### Searching crystals of space group I4_1/a for a chosen Debye temperature

We have 8 crystals of space group I4_1/a. We want one whose Debye temperature is 357 K, give or take 10 K. Candidates are calculated one by one with PET-MAD-S 1.6 in UPET 0.3.1. The table below gives the known mean atomic mass of each candidate.

| candidate | mean atomic mass (u) |
|---|---|
| Li4AsH | 17.28 |
| CaWSe4 | 89.97 |
| CaWS4 | 58.69 |
| Cu2PdO4 | 42.50 |
| Cu2PtO4 | 55.17 |
| BaWS4 | 74.90 |
| Li4PH | 9.96 |
| TiV2H4 | 21.97 |

Among crystals of space group I4_1/a, a higher mean atomic mass mostly goes with a lower Debye temperature. We use this to choose the next candidate. We begin with Li4PH. It gives 596 K. A higher mean atomic mass should bring the value down. So we try Cu2PtO4, at 55.17 u. The result is 353 K. Cu2PtO4 meets the target with 353 K. The search took two runs.